The task is to find the biaxial strain in the (001) plane at which Li4BrCl3 (C2/m) has a minimum direct gap of 5.55 eV, within 0.01 eV. Calculations with PBEsol in VASP 6.6.1 provide the answer. For this task, you pick your runs from -1.5, 0, +1.5 and +3 % and from nothing else.

The search begins at 0 %, which gives 5.50 eV. That is too low, and one run does not show which way to go, so the second run uses +1.5 %. It gives 5.43 eV. From a linear estimate, the target lies at about -1.1 %. You run the nearest setting, -1.5 %, which gives 5.55 eV. With this result the search is complete.